# Selection of a crystal with a required defect formation energy from chlorine vacancies in crystals that contain chlorine

This entry records the search for a crystal, among 12 chlorine vacancies in crystals that contain chlorine, with a defect formation energy of 4.10 eV, within 0.10 eV. The defect formation energy is calculated with PBE in Quantum ESPRESSO 7.5, one candidate at a time. Earlier calculations provide the maximum shift of a host atom for every candidate, as given in the following table.

| candidate | crystal structure | defect | max. shift of a host atom (Å) |
|---|---|---|---|
| CsK3Cl4 | Pm-3m | Cl vacancy (next to 6 K), cell of 31 atoms | 0.08 |
| CsSrCl3 | Cmcm | Cl vacancy (5-fold site), cell of 29 atoms | 0.02 |
| CdCl2 | – | Cl vacancy, sheet, cell of 35 atoms | 0.16 |
| CsScCl3 | P6_3/mmc | Cl vacancy, cell of 29 atoms | 0.13 |
| LuBi2ClO4 | P4/mmm | Cl vacancy, cell of 31 atoms | 0.02 |
| CsRbClF | P4mm | Cl vacancy, cell of 31 atoms | 0.07 |
| K3Mn2Cl7 | I4/mmm | Cl vacancy (site 3 of 3), cell of 23 atoms | 0.29 |
| Li6ZnCl8 | Fm-3m | Cl vacancy (6-fold site), cell of 29 atoms | 0.02 |
| CsMgCl3 | P6_3/mmc | Cl vacancy, cell of 29 atoms | 0.11 |
| RbNiCl3 | P6_3/mmc | Cl vacancy, cell of 29 atoms | 0.15 |
| NaCl | rock salt | Cl vacancy, cell of 31 atoms | 0.03 |
| Au2BrCl | I4_1md | Cl vacancy, −2.4% biaxial strain in the (001) plane, cell of 31 atoms | 0.84 |

Earlier results for chlorine vacancies in crystals that contain chlorine show that those with a larger maximum shift of a host atom mostly have a lower defect formation energy. This trend guides the choice of the next candidate.

The initial calculation, for the Cl vacancy in CdCl2, returns 1.53 eV.

With the value too low, the Cl vacancy in CsSrCl3 is chosen next for its smaller maximum shift of a host atom of 0.02 Å. The calculation returns 4.54 eV.

A linear estimate from the two most recent results places the target near a maximum shift of a host atom of 0.04 Å. The closest remaining candidate is the Cl vacancy in NaCl (0.03 Å), which yields 4.65 eV.

With the Cl vacancy in NaCl, the value departs from the target rather than approaching it, so the maximum shift of a host atom cannot be the sole guide. The search is continued. With the value too high, the Cl vacancy in CsScCl3 is chosen next for its larger maximum shift of a host atom of 0.13 Å. The calculation returns 4.10 eV.

The result is within the tolerance, and the search ends with this crystal.